### Search among crystals that contain platinum for a specified mean nearest-neighbour distance

The aim is to identify, among 12 crystals that contain platinum, one whose mean nearest-neighbour distance equals 2.1799 Å within 0.0300 Å. Each candidate is calculated separately in MACE 0.3.16 using MACE-MPA-0.

The following table lists the candidates together with their mean atomic mass, which is already known.

\begin{tabular}{lr}
\hline
candidate & mean atomic mass (u) \\
\hline
CaPtO3 (Cmcm) & 57 \\
Sc2PtIr (P4/mmm) & 119 \\
Zr2NiPtSn2 (R3m) & 112 \\
Ni2PtIrSi4 (Pm) & 77 \\
K2PtH6 (Fm-3m) & 31 \\
ZrPt (CsCl type) & 143 \\
Ni3PtRu3Ge4 (P3m1) & 88 \\
Al8Cu2PtRh (C222) & 53 \\
Co3PtTe4 (P2/m) & 110 \\
Fe4Pt (I4/mmm) & 84 \\
Co2NiPtB4 (Pm) & 52 \\
V7Pt (Im-3m) & 69 \\
\hline
\end{tabular}

Among crystals that contain platinum, earlier results indicate that a higher mean atomic mass mostly goes with a larger mean nearest-neighbour distance. The choice of candidates follows this trend.

Zr2NiPtSn2 is taken as the starting candidate, and its mean nearest-neighbour distance is found to be 2.6645 Å. With the value too high, CaPtO3 is chosen next for its lower mean atomic mass of 57 u. The calculation returns 2.1053 Å. From the last two results, a linear estimate suggests a mean atomic mass of about 64 u. The nearest candidate still available is V7Pt, with a mean atomic mass of 69 u. It returns 2.6028 Å. The search ends here without a match. Judging by the results obtained so far and by the rule that guided the search, the crystal sought should have a mean atomic mass between 57 u and 69 u, yet none of the candidates not yet computed falls within that interval. The closest value found was that of CaPtO3, at 2.1053 Å.